Find the biaxial strain in the (001) plane that brings the minimum direct gap of LaYAl2O6 (I-42m) to 5.114 eV within 0.020 eV. Calculations use HSE06@PBE in GPAW 26.7.0. The crystal structures had previously been relaxed with PBE. Calculations can only be run at the following settings: -3, -2, -1 and 0 %.

A first calculation at -2 % yields 5.244 eV.

This is too high, and one run does not show which way to go, so a second run is made at -1 %. It gives 5.347 eV.

A straight line through the last two runs reaches the target at about -3.3 %. The nearest available setting is -3 %, which gives 5.119 eV.

That lies within the tolerance, and the search is complete after three runs.